Screening crystals of space group P4/mbm that contain fluorine for a target volume per atom

This section describes a search among 8 crystals of space group P4/mbm that contain fluorine for one whose volume per atom equals 13.130 Å³, within 0.900 Å³. Each candidate is calculated individually with PBEsol in VASP.

The known values of mean atomic mass for the candidates are given below.

| candidate | mean atomic mass (u) |
|---|---|
| KAlF4 | 23.7 |
| Tl3SiF7 | 70.4 |
| Cs2IF | 102.9 |
| Cs2ClF | 80.1 |
| RbAlF4 | 31.4 |
| Cs2BrF | 91.2 |
| Tl3GeF7 | 74.4 |
| Cs4IClF2 | 91.5 |

Previous calculations on crystals of space group P4/mbm that contain fluorine show a tendency for the volume per atom to be larger when the mean atomic mass is higher. This tendency informs the choice of the next candidate.

The search begins with Cs2IF. Its volume per atom is calculated to be 39.370 Å³. The value lies above the target. The search therefore moves to RbAlF4, whose mean atomic mass of 31.4 u is lower, and obtains 13.755 Å³. This is the crystal that was sought, and the search concludes here.